For YbNi2Ge2 (I4/mmm), we look for the strain along [001] under uniaxial stress at which the volume per atom comes to 15.99 Å³ within 0.01 Å³. All runs use r2SCAN and are done in VASP. Runs can be done at -1.5, 0, +1.5 and +3 %, but not at any setting in between or beyond.

The first run, at 0 %, gives 15.84 Å³. The value we have is too low, and we know that stretching a crystal usually gives it more volume. That points us to +1.5 %. This run gives 15.92 Å³. A straight line through the last two runs reaches the target at about +2.8 %. The nearest available setting is +3 %, which gives 15.98 Å³. This result is close enough, so no further runs are needed.